At what biaxial strain in the (100) plane would the mean nearest-neighbour distance of LaYAl2O6 (I-42m) reach 2.008 Å, within 0.001 Å? Calculations with r2SCAN+D3(BJ) in the unnamed plane-wave code were used to find out. Only a fixed set of settings was available for the simulations: 0, +1, +2 and +3 %.

A first calculation at +1 % yielded 2.002 Å. The value so far was too low. Since stretching a crystal usually moves its atoms apart, the next run used +3 %, which gave 2.013 Å.

A linear estimate from the last two runs put the target near +2.1 %, so the run was made at +2 %, the closest setting available. It gave 2.008 Å. The value was within the tolerance of the target, which ended the search after three runs.

All of these runs are collected in the following table, in the order they were carried out.

```
strain (%)  mean nearest-neighbour distance (Å)
1                                         2.002
3                                         2.013
2                                         2.008
```